# Screening crystals that contain zinc for a specified volume per atom

It was to be found which of 11 crystals that contain zinc reaches a volume per atom of 21.365 Å³, within 0.700 Å³. For this, the candidates were calculated one at a time with r2SCAN+D3(BJ)-ATM, using the unnamed plane-wave code.

The following table lists the mean atomic mass of each candidate, as already known:

| candidate | structure | mean atomic mass (u) |
|---|---|---|
| MgZn3Sn2O8 | R-3m | 42 |
| Mg3Zn5Te8 | Cm | 89 |
| ZnSiO3 | R3c | 28 |
| LaZnTl | P6_3/mmc | 136 |
| ZnAg2SnS4 | Pmn2_1 | 66 |
| MgZnH4O4 | C2/m | 16 |
| CaZnC2O6 | R-3 | 23 |
| Zn4TeSe3 | P3m1 | 78 |
| Mg2Zn2CdO5 | Imm2 | 37 |
| ZnCdO2 | P3m1 | 52 |
| Zn2SiGeP4 | I-4 | 44 |

For crystals that contain zinc, a higher mean atomic mass has been found in earlier results to go mostly with a larger volume per atom. The choice was guided by this. First, Zn4TeSe3 was calculated, with a result of 23.888 Å³. To bring the result down, ZnAg2SnS4 was taken next, as its mean atomic mass of 66 u is lower. It gave 22.661 Å³. A straight line through the last two results puts the target at a mean atomic mass of about 53 u. Of the candidates left, ZnCdO2 comes nearest (52 u), and it gave 13.810 Å³. The search has been stopped without a match. From the results so far and the rule that guided the search, the wanted crystal should have a mean atomic mass between 52 u and 66 u, but none of the untried candidates falls in that range. The closest result was that of ZnAg2SnS4, with 22.661 Å³.